The aim is to find the biaxial strain in its plane at which ScAlCl6 (single layer) has a band gap of 4.31 eV, within 0.01 eV. The band gap is calculated with r2SCAN in VASP. Only the settings 0, +0.75, +1.5 and +3 % are accessible to the calculations.

A first calculation at 0 % gives 4.37 eV.

The first run used the outermost setting and gave a value that is too high. Only settings on one side remain, so the next run uses +1.5 %. It gives 4.31 eV. That lies within the tolerance, so no further run is needed. Total: two runs.